Among 9 films with (110) faces, we look for one with an electron affinity of 2.554 eV, to within 0.100 eV. Calculations use PBE in GPAW 26.7.0, one candidate per run.

For each candidate, the band gap from earlier calculations is listed here.

| candidate | crystal structure | film | band gap (eV) |
|---|---|---|---|
| C(110) | diamond | 7.5 Å, H-capped | 2.2 |
| SnPb3Te3Se(110) | P4/mmm | 16.1 Å | 0.2 |
| AgPS3(110) | C2/m | 22.6 Å | 1.4 |
| NaLiSiH6(110) | F-43m | 7.5 Å | 1.7 |
| HfSnO4(110) | I4_1/amd | 9.6 Å | 1.9 |
| HfC(110) | zinc blende | 7.1 Å | 0.3 |
| GaN(110) | – | 8 Å, Ga at the surface | 1.4 |
| MgO(110) | – | 10 Å, Mg at the surface | 2.1 |
| LiCl(110) | rock salt | 10.7 Å | 5.2 |

Among films with (110) faces, a larger band gap has mostly gone with a smaller electron affinity in earlier results, and this guides which candidate we try. We start with GaN(110). Its electron affinity comes out as 4.310 eV. The last value is too high. A larger band gap points to C(110), at 2.2 eV, which gives 1.037 eV. From the last two results, a linear estimate places the target at a band gap of about 1.8 eV. Among the candidates left, HfSnO4(110) with 1.9 eV is nearest. It gives 5.293 eV. Drawing a straight line through the two latest results gives a band gap of about 2.1 eV. We take MgO(110), at 2.1 eV the closest of those left, and get 2.588 eV. This crystal meets the target, and the search ends after four runs.